### Screening films that contain palladium by maximum atomic spin moment

The task is to find which of 11 films that contain palladium has a maximum atomic spin moment of 2.16 μB, to within 0.09 μB. Calculations with PBE in SIESTA give the maximum atomic spin moment of one candidate at a time.

The following table reports the density of states near the Fermi level of each candidate as known from earlier calculations.

```
candidate      crystal structure    film  DOS within 0.2 eV of the Fermi level (states/eV per atom)
Fe3Pd(111)            Cu3Au type   6.5 Å                                                      1.287
Ni5Pd(100)                  C2/m  18.6 Å                                                      1.776
Co2PdPt(110)                Pmmm   4.4 Å                                                      1.329
NiPd(10-10)                 R-3m   6.2 Å                                                      1.596
FeCoPd2(110)                Pmmm   6.6 Å                                                      1.045
NiPdPt2(110)                Pmmm   4.5 Å                                                      1.768
FePd(11-20)                 R-3m   8.2 Å                                                      0.866
Ni4Pd(10-11)                R-3m   8.9 Å                                                      1.658
Fe3Co2Pd(100)               Cmmm   4.0 Å                                                      0.875
FeCo2Pd(110)                P4mm   5.6 Å                                                      0.995
Co2Pd(10-10)           CdI2 type   6.8 Å                                                      1.091
```

The search draws on a trend among films that contain palladium: in earlier results, those with a higher density of states near the Fermi level mostly show a smaller maximum atomic spin moment. For the first candidate, NiPd(10-10), the calculation gives 0.89 μB. Too low, so we pick a crystal with a lower density of states near the Fermi level. The choice is Co2Pd(10-10), at 1.091 states/eV per atom, which gives 2.01 μB. A straight line through the last two results puts the target at a density of states near the Fermi level of about 1.023 states/eV per atom. Of the candidates left, FeCoPd2(110) comes nearest with 1.045 states/eV per atom, and it gives 3.24 μB. After three runs, the search ends without a match. The results so far and the guiding rule place the wanted crystal at a density of states near the Fermi level between 1.045 states/eV per atom and 1.091 states/eV per atom, yet none of the untried candidates falls in that range. The closest result belongs to Co2Pd(10-10), at 2.01 μB.